## Lattice parameter c of AlGaAsN (P3m1) as a function of share of Al replaced by B

The aim is to find the share of Al replaced by B at which the lattice parameter c of AlGaAsN (P3m1) reaches 5.863 Å, within 0.030 Å. This is determined by calculations with PET-OMat-S in UPET. Runs can be carried out at 0, 25, 50, 75 and 100 % only.

Starting at 0 %, the value obtained is 6.033 Å.

With the first run placed at the limit of the range and its value above the target, the choice of direction is fixed. The workflow proceeds to 50 %, for which the result is 5.727 Å.

From the last two points, a linear estimate puts the target at roughly 28 %. Using 25 %, the nearest available setting, the calculation gives 5.861 Å.

This is sufficiently close to 5.863 Å, and the search concludes at this point.